### Screening crystals of space group R-3 by band gap

The question is which of 12 crystals of space group R-3 has a band gap of 3.60 eV, within 0.10 eV. The band gap is calculated for one candidate at a time with PBE in Quantum ESPRESSO.

Below, the candidates are listed with their formation energy, taken from earlier calculations.

```
candidate,formation energy (eV/atom)
La2ZnNiSe6,-1.068
La2HfPbO6,-2.879
La6LuYO12,-3.459
La2ZnNiO6,-2.240
MgTiO3,-2.960
Rb2LiOs2O6,-1.216
MgSnB2O6,-2.267
Li2PtOsO6,-1.177
CaLa2MoO6,-2.836
Li3CuF6,-2.340
TiCoO3,-2.077
CaLa2TiO6,-3.260
```

For crystals of space group R-3, earlier results suggest that a higher formation energy mostly goes with a smaller band gap, and the choice of candidates follows this. The calculation for La6LuYO12, the first candidate, gives 3.89 eV. That is too high, so the next candidate should have a higher formation energy: MgTiO3, with -2.960 eV/atom. It gives 3.58 eV. With this, the crystal that meets the target of 3.60 eV is found, and the search ends.